The question considered here is which pressure brings the lattice parameter b of InBr (Cmcm) to 12.079 Å, to within 0.040 Å. It is answered by calculations in UPET with PET-MAD-S 1.6. Runs were possible at 0, 1.5, 3 and 4.5 GPa only, and the discussion below is confined to these settings.

As a starting point, the calculation at 0 GPa gives 12.440 Å.

At 1.5 GPa, the calculation gives 12.076 Å. This setting was selected because the preceding value was too high and because pressure usually shortens the lattice parameters.

The result agrees with the target of 12.079 Å to within the tolerance, so no further runs are required.